### Finding the biaxial strain in the (100) plane at which TaPt3Se2S6 (P2/m) reaches a set in-plane stress

We look for the biaxial strain in the (100) plane that brings the in-plane stress of TaPt3Se2S6 (P2/m) to 1.29 GPa, within 0.30 GPa, calculating each setting with PBE+D3(BJ) in VASP. The settings available for the runs are -2, -1, +1 and +2 %, and no others.

First setting: -2 %. Result: -2.71 GPa. Because more stretching needs more tensile stress and the current value is too low, the next setting to try is +1 %. This yields 1.47 GPa.

That is within the tolerance, and the search ends after two runs. If exactly 1.29 GPa were needed, interpolation between the runs points to about +0.87 %.